## Strain along [010] under uniaxial stress needed for a given mean nearest-neighbour distance in GeSn (Imm2)

Question: at which strain along [010] under uniaxial stress does the mean nearest-neighbour distance of GeSn (Imm2) reach 2.6056 Å, within 0.0009 Å? Calculations with r2SCAN in VASP 6.6.1 answer it. Runs are possible only at the following settings: -2, -1, 0, +1 and +2 %.

The first run, at 0 %, gives 2.6162 Å. -1 % is chosen next, because the value is too high and stretching a crystal usually moves its atoms apart. It gives 2.6110 Å. Drawing a straight line through the last two results puts the target near -2.0 %. The run at -2 %, the nearest setting, gives 2.6055 Å. That is within the tolerance. The search stops here, after three runs.